The biaxial strain in the (110) plane at which the band gap of BaSrZr2O6 (P4/mmm) reaches 3.115 eV, within 0.004 eV, is sought. It is determined by calculations with PBE in VASP. Calculations are available only at the settings -2.4, -1.6, -0.8 and 0 %.

A first calculation is made at 0 %, with the result 3.205 eV. At the outermost setting used in the first run, the value came out too high, which leaves only the settings on one side. Of these, -0.8 % is taken next and gives 3.179 eV.

The last two runs, joined by a straight line, put the target at roughly -2.77 %. The run is made at -2.4 %, the nearest available setting, and gives 3.116 eV. The result agrees with the target, 3.115 eV, to within the tolerance. The search is therefore stopped.